At which strain along [100] under uniaxial stress does the volume per atom of ZrTiO4 (Pmn2_1) reach 19.48 Å³, within 0.01 Å³? Calculations with PBE in VASP are used to find out. Runs can be done only at 0, +1, +2 and +3 %, and at no other settings.

We start at 0 %, which gives 19.29 Å³. +2 % comes next, because the value is too low and stretching a crystal usually gives it more volume. This run gives 19.41 Å³.

A straight line through the last two runs reaches the target at about +3.2 %. The nearest available setting is +3 %, which gives 19.48 Å³. This is close enough to 19.48 Å³, and the search ends.